Finding the pressure that gives GaInSeS (P-6m2) a target lattice parameter c

At which pressure does the lattice parameter c of GaInSeS (P-6m2) come to 15.4243 Å, within 0.0600 Å? We answer this with MACE-MPA-0+D3(BJ) calculations in MACE 0.3.16. Runs are available at 0, 2, 4 and 6 GPa and at no other setting.

A first calculation at 0 GPa gives 16.3594 Å. The value so far is too high. Since pressure usually shortens the lattice parameters, the search moves to 4 GPa, which gives 15.4644 Å. This falls inside the tolerance, and no further run is needed.